# Locating a required effective hole mass among crystals of four elements

The question is which of 8 crystals of four elements has an effective hole mass of 1.389 mₑ, within 0.060 mₑ. The effective hole mass is calculated for one candidate at a time with r2SCAN in GPAW. The following table gives, for each candidate, the band gap taken from earlier calculations.

```
candidate           band gap (eV)
Hf2SiGeO8 (Cmm2)             3.39
YTaNi2Sn2 (R3m)              0.44
ZnAlInO4 (Imma)              2.77
Rb2AgSbCl6 (Fm-3m)           1.57
AlGa3SbAs3 (Cm)              0.85
Hf2TaIrO8 (Cmm2)             1.14
BaTi3Pb2O9 (Cmmm)            2.00
ScAlGaN3 (P3m1)              1.79
```

In earlier results for crystals of four elements, the effective hole masses and band gaps mostly rise together: a larger band gap goes with a larger effective hole mass. The search draws on this.

The search starts with YTaNi2Sn2, for which the calculation gives 0.672 mₑ.

The result lies below the target. Moving to a larger band gap, the next candidate is Rb2AgSbCl6 (1.57 eV), which gives 0.385 mₑ.

With Rb2AgSbCl6, the search moved away from the target rather than toward it, in contradiction to the rule of thumb. Evidently more than the band gap is involved. The search is carried on from here. Since the value falls short of the target, the next candidate should have a larger band gap. The calculation for ZnAlInO4, whose band gap is 2.77 eV, gives 1.363 mₑ.

This lies within the tolerance, and the crystal is accordingly the one being looked for.